## Electron affinity of films that contain sulfur: search for a target value

Which of 10 films that contain sulfur has an electron affinity of 3.250 eV, within 0.080 eV? The electron affinity is calculated with WC in GPAW 26.7.0, one candidate at a time. Geometries were taken from a prior relaxation with PBE.

The following values of band gap come from earlier calculations on the candidates.

| candidate | crystal structure | film | band gap (eV) |
|---|---|---|---|
| KBiS2(11-20) | R-3m | 4.2 Å | 2.246 |
| Pb2TeS(11-20) | R-3m | 8.9 Å | 1.169 |
| Cd2SeS(11-20) | R3m | 6.4 Å | 1.541 |
| CaSO4(110) | F-43m | 9.1 Å | 4.197 |
| Pb2SeS(110) | P4/mmm | 12.2 Å | 1.039 |
| Zn2SeS(11-20) | R3m | 4.0 Å | 2.826 |
| In2CS(11-20) | R3m | 11.5 Å | 0.286 |
| Li3PSe2S2(100) | P-42_1m | 15.4 Å | 1.796 |
| Mg3Si3S2O7(001) | – | 7 Å, S at the surface | 1.681 |
| BiS2(001) | C2/m | 4.4 Å | 1.437 |

For films that contain sulfur, earlier results link the band gap to the electron affinity: where the band gap is larger, the electron affinity is mostly smaller. The choice of candidates follows this. Li3PSe2S2(100) comes first and gives an electron affinity of 4.118 eV. Too high, so the search moves to a larger band gap. Zn2SeS(11-20), with 2.826 eV, gives 3.208 eV. This crystal meets the target of 3.250 eV, so the search stops here.